Here we search among 12 crystals that contain fluorine for one with a band gap of 8.5 eV, within 0.3 eV. Each candidate is calculated in turn with r2SCAN+D3(BJ) in VASP 6.6.1. Before these calculations, the structures were relaxed with a different method, r2SCAN. The table below lists the known mean atomic mass of each candidate.

```
candidate	structure	mean atomic mass (u)
PbF2	P4_12_12	82
K2CuF4	P2_1/c	31
CaF2	Pnma	26
CaF2	Pnnm	26
RbZnCO3F	P-6m2	33
RbCaCO3F	P-6m2	29
CsKF2	P4/mmm	53
CaF2	rutile	26
Ag2F	CdI2 type	78
CsSbF6	R-3	46
Cs2InAgCl2F4	I4/mmm	64
RbHgCO3F	P-6m2	52
```

Within crystals that contain fluorine, earlier results show the mean atomic masses and band gaps mostly moving in opposite directions, with a higher mean atomic mass usually meaning a smaller band gap. This is what guides our choice.

For the first candidate, RbZnCO3F, the calculation gives 1.7 eV. Since this falls short, the next candidate should have a lower mean atomic mass. We take CaF2 (Pnma), with 26 u, and get 8.6 eV. The value agrees with the target within the tolerance, and the search is complete after two runs.